On the biaxial strain in the (010) plane at which NbW2MoSe8 (Pmm2) attains a set volume per atom

Target: a volume per atom of 21.06 Å³ for NbW2MoSe8 (Pmm2), within 0.05 Å³, reached by adjusting the biaxial strain in the (010) plane. Each run is an r2SCAN+D3(BJ) calculation in VASP 6.6.1. The available settings are limited to -1.5, -0.75, 0, +0.75 and +1.5 %.

At 0 %, the first result is 20.83 Å³. So far the result is too low. It is known that stretching a crystal usually gives it more volume. The next setting was therefore +1.5 %, which gave 21.32 Å³. A straight line through the two latest results meets the target at about +0.70 %. The setting +0.75 % is taken as nearest and gives 21.08 Å³. This is close enough to the target. The search was completed in three runs.